Volume per atom of ZrHfO4 (Pc) as a function of biaxial strain in the (001) plane

We look for the biaxial strain in the (001) plane at which ZrHfO4 (Pc) has a volume per atom of 11.26 Å³. A deviation of up to 0.01 Å³ is accepted. Each run is a PBEsol calculation with the unnamed plane-wave code. The list of possible settings is fixed: -1, -0.5, 0, +0.5 and +1 %. Runs at other settings are not possible.

At +0.5 %, the first calculation gives 11.19 Å³. The search stands at a value that is too low. It is known that stretching a crystal usually gives it more volume. Following that, the next setting is +1 %. It gives 11.26 Å³. That is within the tolerance of the target. The search ends here.